Selection among crystals that contain barium by minimum direct gap

The search covers 14 crystals that contain barium. Its aim is a minimum direct gap of 8.118 eV, within 0.300 eV. Each step is one calculation with G0W0@PBE in ABINIT. The structures used here come from an earlier relaxation with PBEsol. The table gives the known mean atomic mass for every candidate.

| candidate | mean atomic mass (u) |
|---|---|
| BaSr2S3 (P-3m1) | 68.1 |
| BaPb2S3 (P-3m1) | 108.0 |
| BaSrF4 (P4/mmm) | 50.2 |
| BaO (rock salt) | 76.7 |
| BaLiP (P-6m2) | 58.4 |
| BaMg2Bi2 (P-3m1) | 120.8 |
| BaS (rock salt) | 84.7 |
| BaSr2O3 (P-3m1) | 60.1 |
| Ba2SbI (P3m1) | 130.8 |
| BaCa2S3 (P-3m1) | 52.3 |
| BaMg2Sb2 (P-3m1) | 85.9 |
| BaHfS3 (P3m1) | 82.4 |
| BaTe (rock salt) | 132.5 |
| BaHfS3 (cubic perovskite) | 82.4 |

This search draws on earlier results for crystals that contain barium. In those, the minimum direct gap was mostly smaller when the mean atomic mass was higher. The next candidate is chosen accordingly.

1. For BaLiP, the first candidate, the minimum direct gap is 1.149 eV.
2. The result falls short. Next comes BaSrF4, with a lower mean atomic mass of 50.2 u. The calculation gives 9.855 eV.
3. The last two results, joined by a straight line, suggest a mean atomic mass of about 51.8 u. Among those left, BaCa2S3 (52.3 u) is closest, and it gives 3.997 eV.

The search ends without a match. The results so far and the rule that guided the search place the wanted mean atomic mass between 50.2 u and 52.3 u. No untried candidate has a mean atomic mass in that range. The closest result was that of BaSrF4, at 9.855 eV.